For MgAlNi6C2 (P4/mmm), runs with PBE in VASP were used to locate the pressure that gives a volume per atom of 10.84 Å³ ± 0.05 Å³. Results exist for the settings 0, 5, 10 and 15 GPa only. Intermediate settings were not computed.

The run at 0 GPa, the first of the series, gives 10.94 Å³. As pressure lowers the volume per atom, and the value obtained so far was too high, the search continued with 5 GPa. The result was 10.67 Å³. No setting meets the tolerance. The target of 10.84 Å³ lies between the results for the neighbouring settings 0 GPa and 5 GPa, but neither is close enough. The closer of the two is 0 GPa, with 10.94 Å³. A straight line between the two results reaches the target at about 1.9 GPa.